The aim of this search is the biaxial strain in the (0001) plane that brings the band gap of WMoTeSe3 (P3m1) to 0.80 eV within 0.02 eV. All runs use r2SCAN+D3(BJ) in VASP. For this question I am limited to the settings -3.6, -2.4, -1.2 and 0 %, and I cannot place runs between them.

I started at -2.4 %, which gives 0.73 eV.
The value is too low so far. With only one point the direction is unknown, so next I calculated at -1.2 % and got 0.68 eV.
A straight line through the last two runs reaches the target at about -4.1 %. The nearest available setting is -3.6 %, which gives 0.80 eV.
With that, the target of 0.80 eV is met within the tolerance, after three runs in total.